Finding the biaxial strain in the (100) plane that gives Ag2CO3 (P2_1/m) the wanted minimum direct gap

Our goal here: a minimum direct gap of 1.15 eV for Ag2CO3 (P2_1/m), within 0.01 eV, by choosing the right biaxial strain in the (100) plane. All runs are done with vdW-DF-C09 in SIESTA. The available settings are 0, +1.5, +3 and +4.5 %. Nothing in between can be computed.

The first setting is 0 %, which gives 1.22 eV. The first run used the setting at one end of the range, and its result was already too high. That leaves only the settings on one side, so the next run uses +1.5 %, which gives 1.20 eV. The linear estimate from the last two runs is about +5.2 %. At +4.5 %, the nearest available setting, we get 1.11 eV. From the last two runs, a linear estimate puts the target at roughly +3.2 %. We run at +3 %, as close as we can get, and obtain 1.15 eV. With 1.15 eV at +3 %, we are within tolerance, so the search ends here after four runs.